### How the pressure controls the lattice parameter b of TaVO5 (Cmcm)

The question here is at which pressure the lattice parameter b of TaVO5 (Cmcm) reaches 8.570 Å, within 0.010 Å, and we answer it with PBEsol calculations in SIESTA. Keep in mind, though, that runs are possible at 0, 2, 4 and 6 GPa and nowhere in between.

Our opening run at 0 GPa yields 8.866 Å. The value so far is too high, and since pressure usually shortens the lattice parameters, the next setting to try is 4 GPa, which gives 8.652 Å. From the last two runs, a straight line suggests about 5.5 GPa. So 6 GPa is next, being the nearest we have, and it comes out at 8.569 Å. So we have hit the target of 8.570 Å within the tolerance, and it took three runs in total.

To keep track of everything, the table below collects every run described above, in the order it was made.

| pressure (GPa) | b (Å) |
|---|---|
| 0 | 8.866 |
| 4 | 8.652 |
| 6 | 8.569 |